Our question: at what biaxial strain in the (001) plane does the Fermi velocity of TiNbMo2 (Imm2) reach 4.53 ×10⁵ m/s, within 0.03 ×10⁵ m/s? We answer it with PBE calculations in the unnamed plane-wave code. The available settings are -2.25, -1.5, -0.75 and 0 %. No values in between can be computed here.

We start at 0 %. The result is 4.14 ×10⁵ m/s. We started at the extreme setting. The value was too low. So we can only move in one direction, and -0.75 % comes next. It gives 4.33 ×10⁵ m/s.

A linear estimate from the last two runs puts the target near -1.54 %. We take the closest setting we have, -1.5 %. The result is 4.54 ×10⁵ m/s. That meets the tolerance. No further runs are needed.